At which biaxial strain in the (001) plane does the volume per atom of AlGa5N6 (Cm) reach 10.6 Å³? A deviation of 0.1 Å³ is allowed. The runs use PET-OMAD-S+D3(BJ) in UPET 0.3.1. The settings at which a calculation may be performed are restricted to -3, -1.5, 0, +1.5 and +3 %.

At +1.5 %, the first run yields 11.2 Å³. So far the result was too high. It is known that stretching a crystal usually gives it more volume. That pointed to -1.5 % as the next setting. The run gave 10.8 Å³. A linear estimate puts the target near -3.0 %. The nearest setting available is -3 %. There the result is 10.6 Å³. This result is within the tolerance. In total the search used three runs.

Here are all the runs described above. They are listed in the order they were made.

```
strain (%)  volume per atom (Å³)
1.5                         11.2
-1.5                        10.8
-3                          10.6
```